This study addressed the pressure required for a density of 9.216 g/cm³ in HgF2 (fluorite), within 0.020 g/cm³. The density was calculated with r2SCAN using GPAW. Only the settings 0, 1.5, 3 and 6 GPa were available for the calculations.

At 6 GPa, the initial run resulted in 9.681 g/cm³. It is known that pressure raises the density. As the current value was too high, 3 GPa was tried next and yielded 9.456 g/cm³. A straight line through the last two runs reached the target at about -0.2 GPa. The nearest available setting, 0 GPa, gave 9.209 g/cm³. The target of 9.216 g/cm³ was thus met within the tolerance, and no further runs were made.